## Finding the thickness of a film with (110) faces that gives YScN2 (P4/mmm) a chosen electron affinity

For YScN2 (P4/mmm), the task is to find the thickness of a film with (110) faces at which the electron affinity equals 2.72 eV to within 0.02 eV. The runs below are r2SCAN calculations done in VASP. Before these calculations, the structures had been relaxed with another method, PBEsol. Calculations are available at 4.7, 7, 9.4 and 11.7 Å and at no other settings.

A first calculation at 11.7 Å yields 2.91 eV. The first run used a setting at one end of the range, and its value came out too high. Only settings on one side remain, so the next run uses 9.4 Å. It gives 2.78 eV. The last step went the right way but not far enough. The next run goes further, to 7 Å, and gives 2.73 eV. This meets the tolerance, and the search finishes.